Which of 11 crystals that contain barium has a minimum direct gap of 4.7 eV, to within 0.1 eV? Calculations with PBE0 in VASP 6.6.1, one candidate at a time, answer this. Structures were not relaxed in these runs but taken from a prior relaxation with PBE.

Below, each candidate is listed with its known mean atomic mass.

| candidate | mean atomic mass (u) |
|---|---|
| BaGa2As2 (P2_1/c) | 85.3 |
| BaTiO3 (R3m) | 46.6 |
| Ba2ZrTiO6 (Pmm2) | 51.0 |
| BaTi2PbO6 (Pmm2) | 53.6 |
| Ba3SbN (Pm-3m) | 109.6 |
| Ba3ZnP2S (P4/mmm) | 81.6 |
| Ba2HfTiO6 (Pmm2) | 59.7 |
| BaSrTi2O6 (Pm) | 41.7 |
| Ba2HfTiO6 (P4/mmm) | 59.7 |
| BaCaTi2O6 (P4/mmm) | 36.9 |
| Ba3HfSn2O9 (P4/mmm) | 64.8 |

For crystals that contain barium, previous results suggest that the minimum direct gap is usually smaller when the mean atomic mass is higher. This steers the search.

1. We start with BaTiO3, which gives 5.2 eV.
2. The result is too high. Choosing a higher mean atomic mass, we take BaTi2PbO6, whose mean atomic mass is 53.6 u, and get 4.7 eV.

This is the crystal we were looking for, so the search ends here.